# Matching a set ionisation energy among films that contain iodine

Goal: find which of 12 films that contain iodine has an ionisation energy of 6.1 eV, within 0.1 eV. The ionisation energy is calculated for one candidate at a time with PBEsol in VASP. Earlier calculations give the band gap of every candidate:

```
candidate        crystal structure                     film  band gap (eV)
Rb2Tl3I5(110)                    –  15 Å, Rb at the surface            1.8
CaHgI2F2(11-20)               R-3m                    5.9 Å            2.2
CsRbSiI5Br(010)               Imm2                    4.0 Å            1.0
Li3Cu2I5(001)                    –  15 Å, Cu at the surface            0.6
Cs3I2Br(100)                  Cmmm                   12.6 Å            3.4
Hg2AsI(11-20)                  R3m                    4.5 Å            2.0
InI(001)                      Cmcm                    9.4 Å            1.6
Zn2PI(11-20)                   R3m                    4.0 Å            2.6
SrEuAsI(11-20)                 R3m                    4.5 Å            0.3
PbI2(001)                   rutile                    7.1 Å            1.6
Li2HIO(001)                   Pnma                    6.5 Å            4.0
Cd2AsI(11-20)                  R3m                    4.5 Å            2.1
```

Guide for the choice: in earlier results for films that contain iodine, band gap and ionisation energy mostly rise together, a larger band gap with a higher ionisation energy.

First candidate: Rb2Tl3I5(110), with an ionisation energy of 4.7 eV.

That is below the target, so the next candidate should have a larger band gap: Cs3I2Br(100), whose band gap is 3.4 eV. It gives 4.8 eV.

Since the value is too low, Li2HIO(001) is tried next for its larger band gap of 4.0 eV. It gives 6.0 eV.

This is the crystal sought, and the search ends.